# Tuning the electron affinity of YSc4N5 (I4/m) through the thickness of a film with (100) faces

The aim of this part of the work was to locate the thickness of a film with (100) faces for which the electron affinity of YSc4N5 (I4/m) equals 2.726 eV within a tolerance of 0.020 eV. The calculations were carried out with HSE06 in VASP. The crystal structures used in these calculations had been relaxed beforehand with r2SCAN. Since runs are possible only at 3.6, 7.2, 10.8 and 14.4 Å, the answer is restricted to these values.

An initial calculation at 10.8 Å yields 2.680 eV. With the value below the target and only one run available, we probed the dependence with a calculation at 14.4 Å, which gives 2.729 eV. The result is thus within the tolerance, and the search concluded after two runs in total.